In this section I look for the biaxial strain in the (0001) plane that brings the mean nearest-neighbour distance of Si3Ge3N8 (R-3m) to 1.9253 Å, within 0.0009 Å, with calculations done in GPAW at the PBE level. Only the settings 0, +0.5, +1 and +1.5 % were available for the runs.

A first run was made at 0 % and gave 1.9065 Å. It is known that stretching a crystal usually moves its atoms apart. As the current value was too low, this pointed towards +0.5 %, and that run returned 1.9125 Å. The last two runs give a straight line that meets the target at roughly +1.57 %, and the run at the closest available setting, +1.5 %, gives 1.9248 Å. Since this result lies within the tolerance, the search was complete after three runs.

Every run described in this section appears in the table below, ordered from first to last.

| strain (%) | mean nearest-neighbour distance (Å) |
|---|---|
| 0 | 1.9065 |
| 0.5 | 1.9125 |
| 1.5 | 1.9248 |